To locate the pressure at which TiMnO3 (R3c) attains a lattice parameter c of 13.4444 Å within 0.0200 Å, we performed rigid-ion Morse calculations in LAMMPS at several settings. The setup permits computations at 0, 2.5, 5, 7.5 and 10 GPa, and no further settings are included in the series.

A first calculation at 7.5 GPa gives a value of 13.2690 Å. As the current result is too low and pressure usually shortens the lattice parameters, the search continues on the side this indicates, with 5 GPa. That run gives 13.3382 Å.

A linear estimate based on the two latest runs puts the target near 1.2 GPa. Running at 0 GPa, the nearest available setting, we obtain 13.4852 Å. From a straight line through the last two points, the target should lie at about 1.4 GPa. The closest setting that can be used is 2.5 GPa, which yields 13.4096 Å. The search ends without a setting that satisfies the tolerance. Settings 0 GPa and 2.5 GPa are neighbours and their results enclose the target of 13.4444 Å, yet both miss it by more than allowed. Interpolating linearly between them places the target near 1.3 GPa, while the closest actual result, 13.4096 Å, belongs to 2.5 GPa.